For Zr2HfTiO8 (I-42m), the strain along [001] under uniaxial stress is sought at which the density comes to 6.53 g/cm³, with a tolerance of 0.01 g/cm³. Each run is a PBE calculation in Quantum ESPRESSO. Calculations are available only at -1.6, -0.8, 0, +0.8 and +1.6 %.

At 0 %, the starting point, the value is 6.60 g/cm³. It is known that stretching a crystal usually lowers its density. Given a result that is too high, the search continued with +0.8 %, which gave 6.56 g/cm³. A straight line through the last two runs reaches the target at about +1.40 %. The nearest available setting is +1.6 %, which gives 6.53 g/cm³. This lies within the tolerance, and the search ends after three runs.

Every run mentioned above appears in the following table, ordered as the runs were carried out.

```
strain (%)  density (g/cm³)
0                      6.60
0.8                    6.56
1.6                    6.53
```